# Search for a wanted band gap among crystals of space group Cm that contain sulfur

The goal is a band gap of 0.322 eV, within 0.050 eV, and the candidates are 12 crystals of space group Cm that contain sulfur. Calculations with LDA in GPAW 26.7.0 are done for one candidate at a time. The calculations were performed on crystal structures previously relaxed with r2SCAN.

The known mean atomic mass of all candidates is listed below.

<table>
<tr><th>candidate</th><th>mean atomic mass (u)</th></tr>
<tr><td>Zn2SeS</td><td>60.45</td></tr>
<tr><td>MnCdS2</td><td>57.87</td></tr>
<tr><td>Cd3HgS4</td><td>83.26</td></tr>
<tr><td>Hg2SeS</td><td>128.05</td></tr>
<tr><td>Zn4SeS3</td><td>54.58</td></tr>
<tr><td>Ga2Se2S</td><td>65.89</td></tr>
<tr><td>ScAl2InS6</td><td>40.61</td></tr>
<tr><td>Cu2HgPbSeS3</td><td>88.75</td></tr>
<tr><td>In2Ge2Te4S</td><td>101.93</td></tr>
<tr><td>Zn2TeS</td><td>72.60</td></tr>
<tr><td>GaAgHg2Se3S</td><td>105.97</td></tr>
<tr><td>Ge4TeSe2S5</td><td>61.36</td></tr>
</table>

In earlier results for crystals of space group Cm that contain sulfur, the mean atomic mass and the band gap mostly move in opposite directions, so that a higher mean atomic mass tends to mean a smaller band gap. The candidates are picked with this in mind.

The first candidate is Zn4SeS3, and its band gap comes out at 1.551 eV. That is too high. A candidate with a higher mean atomic mass is needed, so GaAgHg2Se3S (105.97 u) comes next and gives 0.000 eV. A linear estimate from the last two results places the target near a mean atomic mass of 95.30 u. The closest remaining candidate is Cu2HgPbSeS3 (88.75 u), which gives 0.000 eV. The result is below the target. We therefore move to a crystal with a lower mean atomic mass, namely Cd3HgS4 (83.26 u), which gives 0.429 eV. After four runs, the search ends without a match. The results so far, together with the rule that guided the search, place the wanted crystal at a mean atomic mass between 83.26 u and 88.75 u. None of the remaining candidates falls in that range. The closest result was that of Cd3HgS4, at 0.429 eV.